The aim is to find the biaxial strain in the (0001) plane at which SiSn (P3m1) has a mean nearest-neighbour distance of 2.5434 Å, to within 0.0010 Å. Each trial setting is calculated with PBE using VASP 6.6.1. Runs are available at -1.5, -1, -0.5 and 0 % and at no other settings.

The first run, at 0 %, gives 2.5572 Å. The value obtained so far is too high. Since stretching a crystal usually moves its atoms apart, the next run uses −1 %, which gives 2.5439 Å. This is within the tolerance, so the search is complete.